This search goes through 15 crystals of three elements to find one with a maximum zone-centre phonon frequency without LO shift of 1036 cm⁻¹ within 20 cm⁻¹. The calculations use LDA in VASP, one crystal at a time.

The table below gives the mean nearest-neighbour distance of the candidates, as obtained in earlier calculations.

| candidate | mean nearest-neighbour distance (Å) |
|---|---|
| SrAgAs (P6_3/mmc) | 2.804 |
| Mg2IBr3 (P-6m2) | 2.589 |
| TiVSi2 (Pmm2) | 2.555 |
| ScAlN2 (P3m1) | 1.927 |
| NiPdSi (half-Heusler) | 2.376 |
| SrCaTe2 (R-3m) | 3.163 |
| InPS4 (I-4) | 2.117 |
| KMgSb (P4/nmm) | 3.102 |
| LiHgN (half-Heusler) | 2.326 |
| CdPbS2 (P-4m2) | 2.588 |
| MgSiO3 (C2/m) | 1.694 |
| KZnF3 (cubic perovskite) | 2.156 |
| ScAgO2 (P3m1) | 1.988 |
| PbTiO3 (cubic perovskite) | 2.106 |
| AlCo2Mo (Heusler) | 2.495 |

Since earlier results for crystals of three elements show that a larger mean nearest-neighbour distance mostly goes with a lower maximum zone-centre phonon frequency without LO shift, the mean nearest-neighbour distance serves as a guide in this search. A first calculation, for CdPbS2, yields 268 cm⁻¹. This is too low, so a crystal with a smaller mean nearest-neighbour distance is next: MgSiO3, whose mean nearest-neighbour distance is 1.694 Å. It gives 1042 cm⁻¹. This crystal is the one sought, and the search ends with two runs in total.